Goal: find the share of Nb replaced by V at which TaNbN (Cm) has a density of 11.41 g/cm³, within 0.03 g/cm³. We use r2SCAN calculations in VASP. Values are available at 0, 33.3, 66.7 and 100 %. Other settings have no entries.

We start at 33.3 %. This gives 11.73 g/cm³. This is too high. One run does not show which way to go, so a second run is made at 0 %. It gives 11.89 g/cm³.

The last two runs give a linear estimate of about 100 %. The next run is at 100 %, the nearest available setting. It gives 11.39 g/cm³. This is close enough to 11.41 g/cm³. The search is complete.